Finding the biaxial strain in the (001) plane at which AlHO2 (Pmn2_1) attains a chosen transverse speed of sound

This section concerns the biaxial strain in the (001) plane needed for the transverse speed of sound of AlHO2 (Pmn2_1) to reach 6.2 km/s, within a tolerance of 0.1 km/s. I ran PBEsol calculations in Quantum ESPRESSO at successive settings. Calculations can be carried out only at the following settings: -1.5, 0, +1.5 and +3 %.

My first run used 0 % and gave a value of 6.5 km/s. With the result above the target and no direction yet known, I tried -1.5 % next, which gave 6.7 km/s. Since the result moved away from the target, I turned to the other side and calculated at +3 %, finding 6.2 km/s. This is close enough to 6.2 km/s to fall within the tolerance, so no further runs were needed.